Which of the 9 crystals that contain aluminium has a formation energy of -0.58 eV/atom, within 0.09 eV/atom? To answer this, candidates were calculated one after another with MACE-MPA-0 in MACE.

Prior calculations have established the mean nearest-neighbour distance of all the candidates, and we summarise them as follows.

| candidate | structure | mean nearest-neighbour distance (Å) |
|---|---|---|
| Al4As3P | Amm2 | 2.4305 |
| MnAlAu2 | Heusler | 2.7670 |
| ThAl3 | P6_3/mmc | 2.8514 |
| TiAlBi2O6 | P4/mmm | 2.0666 |
| Al2In6Sb5As3 | C2 | 2.6485 |
| AlHO2 | Pnma | 1.3869 |
| MgHfAl2O6 | P-3m1 | 1.9091 |
| TaAlOs2 | Heusler | 2.6870 |
| Al2NiAgRu | I4mm | 2.5195 |

Earlier data for crystals that contain aluminium suggest that the mean nearest-neighbour distance and the formation energy vary together: where the mean nearest-neighbour distance is larger, the formation energy is mostly higher as well. The choice of candidates followed this pattern.

For the first candidate, ThAl3, the calculation gave -0.42 eV/atom.

The result lies above the target. The next candidate, TaAlOs2, has a smaller mean nearest-neighbour distance (2.6870 Å) and gave -0.57 eV/atom.

As the value lies within the tolerance, this is the crystal sought, found after two runs.